**Searching crystals that contain tin for a target volume per atom**

The target is a volume per atom of 27.6 Å³, with a tolerance of 0.8 Å³. There are 9 crystals that contain tin to choose from. Each volume per atom comes from a BLYP+D3(BJ) calculation in the unnamed plane-wave code.

The table below gives the known mean atomic mass of every candidate.

```
candidate,structure,mean atomic mass (u)
SnO2,Pnnm,50.2
Sr3SnO,Pm-3m,79.5
SnSe,rock salt,98.8
SnTe,zinc blende,123.2
SnAs,rock salt,96.8
SnO,P4/nmm,67.4
SnTe,rock salt,123.2
SnO2,I4_1/amd,50.2
SnO2,rutile,50.2
```

Earlier results for crystals that contain tin show a trend. Those with a higher mean atomic mass mostly have a larger volume per atom. This trend guides the choice of candidates.

The search starts with SnO2 (I4_1/amd). The result is 14.1 Å³. The last result is too low. A higher mean atomic mass should help, so SnAs (96.8 u) is calculated. It gives 23.9 Å³. This is too low. So a crystal with a higher mean atomic mass is next: SnSe, with 98.8 u. It gives 27.2 Å³. This matches the target of 27.6 Å³ within the tolerance. The search ends with this crystal.